### A crystal of required shear modulus, sought among crystals that contain tantalum

The 14 crystals that contain tantalum considered here are calculated one at a time with PET-OMAD-S in UPET 0.3.1, until one gives a shear modulus of 25.0 GPa within 4.0 GPa.

The table below lists the formation energy for each candidate, taken from earlier calculations.

```
candidate          formation energy (eV/atom)
TiTa2Al8W (Imm2)                      −0.2245
Ti3Ta3Si4 (Amm2)                      −0.7988
HfTa3C4 (I4/mmm)                      −0.7970
TaW2Mo3N6 (P3m1)                      −0.3639
Ta4NbWC6 (P3m1)                       −0.5331
TaNbWP3 (Cm)                          −0.8773
TaNbSi (Fmmm)                         −0.6050
Ta10NbV (C2/m)                         0.0166
ZrTa3Al2C2 (P3m1)                     −0.6220
Ta2WC3 (C2/m)                         −0.3943
Ta3ZnMo3Ge (R3)                       −0.1383
TaReMoP3 (P-6)                        −0.6938
Ta2Nb3VC6 (C2/m)                      −0.6115
Ta4As3P (C2)                          −0.6961
```

Earlier results for crystals that contain tantalum show that those with a higher formation energy mostly have a lower shear modulus. This guides the choice of candidate.

The first calculation, for Ta2WC3, yields 150.9 GPa.

The result exceeds the target. The next candidate is therefore Ta10NbV, whose formation energy is higher at 0.0166 eV/atom, and it yields 27.1 GPa.

As the value meets the target of 25.0 GPa within the tolerance, the search ends with this crystal.